Reaching a target volume per atom in NiRu3 (Pmmm) by adjusting the pressure

At what pressure does the volume per atom of NiRu3 (Pmmm) come to 12.96 Å³, within 0.02 Å³? Calculations with rev-vdW-DF2 in CP2K answer this. The available settings are limited to 0, 2.5, 5 and 7.5 GPa.

The first run, at 0 GPa, gives 13.06 Å³. Our current value is too high, and pressure lowers the volume per atom. The search therefore moves to 5 GPa, which gives 12.85 Å³.

The last two runs, joined by a straight line, put the target at roughly 2.4 GPa. At 2.5 GPa, the closest setting to that, the result is 12.96 Å³. This run hits the target. At 2.5 GPa the value is 12.96 Å³, and we needed three runs to get there.